The aim is to set the strain along [1-100] under uniaxial stress so that MgSiO3 (R32) reaches a uniaxial stress of -6.7 GPa, to within 0.6 GPa. Calculations with rigid-ion Morse in LAMMPS 22 Jul 2025 are used for this. Runs are only possible at -2.4, -1.2, +1.2 and +2.4 %.

We start at +2.4 %. The result is 5.0 GPa. The current value is too high. It is known that more stretching needs more tensile stress. This points towards -1.2 %, which gives -3.0 GPa. From the last two runs, a linear estimate gives roughly -2.9 %. The closest setting we can use is -2.4 %. There the value is -6.3 GPa. That lies within the tolerance. The search is complete after three runs.